For RbCl (rock salt), the aim is a minimum direct gap of 5.01 eV, within 0.02 eV. The question is what biaxial strain in the (001) plane gets there, and PBEsol calculations in VASP answer it. The calculations can only be run at a fixed set of settings: -3, -1.5, 0, +1.5 and +3 %.

The search opens at 0 %, with a result of 4.89 eV. Since the result falls short and one run cannot tell the direction, another run at -1.5 % is made. The result is 4.96 eV. The last two points, joined by a straight line, suggest about -2.6 %. Taking the nearest setting, -3 %, the result is 5.02 eV. That is within the tolerance, so the search ends after three runs.